Which of 9 crystals of the WC type has a Fermi velocity of 11.139 ×10⁵ m/s, within 0.300 ×10⁵ m/s? We calculate the Fermi velocity one candidate at a time with TPSS in VASP. Earlier calculations give the mean nearest-neighbour distance of each candidate, as the following table lists.

<table>
<tr><th>candidate</th><th>mean nearest-neighbour distance (Å)</th></tr>
<tr><td>WN</td><td>2.207</td></tr>
<tr><td>PbBi</td><td>3.457</td></tr>
<tr><td>PbSb</td><td>3.388</td></tr>
<tr><td>CrN</td><td>2.016</td></tr>
<tr><td>AlAg</td><td>2.790</td></tr>
<tr><td>PbAs</td><td>3.277</td></tr>
<tr><td>TiN</td><td>2.151</td></tr>
<tr><td>InP</td><td>2.797</td></tr>
<tr><td>InN</td><td>2.377</td></tr>
</table>

To choose candidates, we use a trend from earlier results: among crystals of the WC type, a larger mean nearest-neighbour distance mostly comes with a higher Fermi velocity.

First we compute WN and find a Fermi velocity of 7.032 ×10⁵ m/s. The result falls short of the target. Next comes InP, whose mean nearest-neighbour distance is larger at 2.797 Å, and it yields 8.350 ×10⁵ m/s. The value lies below the target, so the next candidate has a larger mean nearest-neighbour distance: PbAs at 3.277 Å, giving 9.211 ×10⁵ m/s. We need a larger mean nearest-neighbour distance and take PbBi, with 3.457 Å. It returns 11.250 ×10⁵ m/s. With this the target 11.139 ×10⁵ m/s is reached, and this crystal is our answer. The search uses four runs.